Which of the crystals that contain cadmium has the wanted mean nearest-neighbour distance

The target is a mean nearest-neighbour distance of 2.660 Å, within 0.020 Å. There are 12 crystals that contain cadmium to choose from. Candidates are calculated one by one, using SevenNet-l3i5 in SevenNet 0.13.0.

Each candidate comes with a known mean atomic mass. The values are listed here.

```
candidate   structure  mean atomic mass (u)
CdPbS2           P3m1                    96
ZnCd3O4         Pm-3m                    58
MgZnCdS3       Cmc2_1                    50
MgZn2CdSe4       Amm2                    73
MnCdO2           R-3m                    50
Cd5Se2S3          R3m                    82
BaCd2BiSb        P3m1                   139
CdCuW2O8           P2                    56
CdAuP3           C2/m                    80
Cd2SeS           P3m1                    84
Cd6Te3Se2S         Cm                   104
ZnCdSn2O4      P4/mmm                    60
```

Among crystals that contain cadmium, a higher mean atomic mass mostly goes with a larger mean nearest-neighbour distance. Earlier results show this. We use it to pick the next candidate.

1. Start with CdAuP3. The calculation gives 2.329 Å.
2. That is too low. So the next crystal should have a higher mean atomic mass. The choice is Cd6Te3Se2S, with a mean atomic mass of 104 u. It gives 2.703 Å.
3. Use a straight line through the two latest results. It suggests a mean atomic mass of about 101 u. The nearest candidate left is CdPbS2, at 96 u. It gives 2.648 Å.

This crystal meets the target of 2.660 Å. The search is complete.